The task is to find, among 13 crystals of space group C2/m, one whose longitudinal speed of sound equals 2.5 km/s within 0.2 km/s. Calculations with PET-MAD-S 1.6 in UPET are done one candidate at a time.

Earlier calculations give the volume per atom for every candidate. The following table lists them.

```
candidate  volume per atom (Å³)
Ge4Te3Se                 25.573
Hf4CdPt                  20.300
W5Se8                    19.762
Cd2P2O7                  12.464
YSc5N6                   11.854
Zr8SiCN6                 13.089
W2MoSi6                  13.316
Ag2Pt3                   16.114
VWGe4                    14.703
In5Ag2                   22.549
ZrRu3N4                  10.190
HfGeN2                   13.342
ZrHf2WC4                 11.954
```

We draw on earlier results for crystals of space group C2/m. In these, a larger volume per atom usually comes with a lower longitudinal speed of sound. The search is guided accordingly.

We begin with VWGe4. The result is 5.8 km/s.

The value is too high. A larger volume per atom is called for, so In5Ag2 comes next (22.549 Å³). The result is 2.6 km/s.

The result matches the target of 2.5 km/s. This crystal is the one sought.